Using r2SCAN in VASP 6.6.1, we look for the strain along [100] under uniaxial stress at which AlInAs2 (P-4m2) reaches a uniaxial stress of 0.779 GPa, allowing a deviation of 0.200 GPa. Runs exist for -1.6, -0.8, +0.8 and +1.6 % and for no other settings, so the question has to be answered on this grid.

We start at -0.8 % and obtain -0.780 GPa. As more stretching needs more tensile stress, and the present value is too low, the search moves towards +0.8 %. With this setting we obtain 0.764 GPa. This agrees with the target within the tolerance, which concludes the search.